The aim here is to find the share of S replaced by Se at which the density of NaYS2 (R-3m) equals 4.3 g/cm³ to within 0.1 g/cm³. The calculations use PBEsol as implemented in the unnamed plane-wave code. Calculations are available only at 0, 33.3, 50, 83.3 and 100 %.

The first run, at 100 %, gives 4.5 g/cm³. A value that is too high at the extreme setting of the range leaves only one direction open. The search continued with 50 % and obtained 3.9 g/cm³. A straight line through the previous two results crosses the target at about 83 %. Taking the nearest available setting, 83.3 %, yields 4.3 g/cm³. This meets the target 4.3 g/cm³ within the tolerance, and no further run is needed.